Goal: among 14 crystals of three elements, find one with a minimum direct gap of 3.09 eV (tolerance 0.20 eV). Each candidate is calculated separately in VASP 6.6.1 at the r2SCAN level. Relaxation of the structures was done separately, with PBE, before the runs listed here.

Listed below is the mean atomic mass of every candidate, known in advance.

| candidate | structure | mean atomic mass (u) |
|---|---|---|
| AlGa4P5 | R3m | 46.07 |
| PbTiO3 | Amm2 | 60.61 |
| SnSiO4 | Cc | 35.13 |
| ScPO4 | I-4 | 23.32 |
| MgCdS2 | P3m1 | 50.21 |
| Pb2SeS | P4/mmm | 131.36 |
| CaMgF4 | Pmn2_1 | 23.40 |
| Pb5SeS4 | Immm | 124.32 |
| Al2GaN3 | Cm | 27.62 |
| In2PbO4 | Cc | 71.55 |
| Na4SnS4 | P-42_1c | 37.66 |
| HfGeO4 | I4_1md | 52.52 |
| Hf3TiO8 | I-42m | 59.28 |
| Zr2GeO6 | C222 | 39.01 |

For crystals of three elements, earlier results link a higher mean atomic mass with a smaller minimum direct gap in most cases. Candidates are picked with this in mind.

For Al2GaN3, taken first, the minimum direct gap is 3.68 eV.

Since the value is too high, a crystal with a higher mean atomic mass is chosen next. This is Zr2GeO6, with 39.01 u, and it gives 5.14 eV.

The rule of thumb fails for Zr2GeO6: its result lies further off. The mean atomic mass is only a rough guide. To bring the value down, In2PbO4 is chosen (mean atomic mass 71.55 u, higher). Result: 2.90 eV.

This is the crystal that was looked for, so the search stops here.